Tuning the uniaxial stress of Li2BiAsF12 (P-1) through the strain along [001] under uniaxial stress

At which strain along [001] under uniaxial stress does the uniaxial stress of Li2BiAsF12 (P-1) come to 0.19 GPa, within 0.02 GPa? Calculations with PBE in VASP answer this. At present, the runs are limited to -1, -0.5, +0.5 and +1 %.

First, at -0.5 %: -0.12 GPa. The value so far is too low. Since more stretching needs more tensile stress, the next run uses +0.5 %, which gives 0.11 GPa. By a linear estimate from the last two runs, the target lies at about +0.85 %. Running at +1 %, the nearest available setting, gives 0.23 GPa. Although the target of 0.19 GPa lies between the results for +0.5 % and +1 %, no available setting reaches it within the tolerance. These two settings are neighbours. The closest result belongs to +1 %, at 0.23 GPa, and interpolating linearly gives about +0.83 % for the target.

All runs from the description above are collected here in the order of execution.

| strain (%) | uniaxial stress (GPa) |
|---|---|
| -0.5 | -0.12 |
| 0.5 | 0.11 |
| 1 | 0.23 |